Choice of the biaxial strain in the (111) plane for a prescribed density of W (bcc)

The target is a density of 19.44 g/cm³ ± 0.04 g/cm³ for W (bcc). The biaxial strain in the (111) plane is varied and each setting is evaluated with LDA in VASP 6.6.1. Calculations are available only at the following settings: -2, -1, 0, +1 and +2 %.

An initial run at +2 % gives 19.23 g/cm³. The result so far is too low. Given that stretching a crystal usually lowers its density, 0 % is chosen next and yields 19.67 g/cm³. From a straight line through the last two runs, the target lies at about +1.0 %. The run at +1 %, the closest available setting, gives 19.45 g/cm³. This lies within the tolerance, and the search ends.